At which share of Ga replaced by Al does the volume per atom of LiGaC (half-Heusler) reach 9.466 Å³, to within 0.010 Å³? Calculations with LDA in ABINIT are used to find out. Only the settings 0, 25, 50, 75 and 100 % are available for calculation.

The search starts at 50 %. The result there is 9.530 Å³.

Too high, then. Since one run alone does not indicate the direction, we make a second at 75 % and obtain 9.469 Å³.

That is close enough to the target to count, and the search ends here.